## Selecting from crystals of space group P2_1/c by formation energy

Which of 11 crystals of space group P2_1/c has a formation energy of -1.2297 eV/atom, within 0.1000 eV/atom? To answer this, we calculate the formation energy with SevenNet-l3i5 in SevenNet, one candidate at a time. Each candidate's mean nearest-neighbour distance has been calculated before, and the values are summarised below.

| candidate | mean nearest-neighbour distance (Å) |
|---|---|
| MgSiO3 | 1.71 |
| CdP4 | 2.30 |
| Ca2TaBiO6 | 2.12 |
| SnSe2O6 | 1.77 |
| HfSiO4 | 1.84 |
| ZnP4 | 2.26 |
| ZrSiO4 | 1.84 |
| YNbO4 | 2.04 |
| CoAgAs4 | 2.38 |
| TiSiO4 | 1.81 |
| ZnSnN2 | 2.05 |

Among crystals of space group P2_1/c, earlier results show a general pattern: where the mean nearest-neighbour distance is larger, the formation energy is mostly higher as well. This helps guide the search.

We begin with CoAgAs4. Its formation energy comes out as -0.0803 eV/atom.

Too high. Ca2TaBiO6, with a smaller mean nearest-neighbour distance of 2.12 Å, comes next. It yields -2.4618 eV/atom.

Joining the last two results with a straight line points to a mean nearest-neighbour distance near 2.25 Å. The closest remaining candidate is ZnP4, at 2.26 Å, which yields -0.1163 eV/atom.

After three runs, it is worth taking stock. The rule behind the search, together with the values computed so far, places the wanted mean nearest-neighbour distance between 2.12 Å and 2.26 Å. None of the candidates left to try has a value in that interval, so the search stops at this point. Of the crystals computed, ZnP4 came closest, at -0.1163 eV/atom.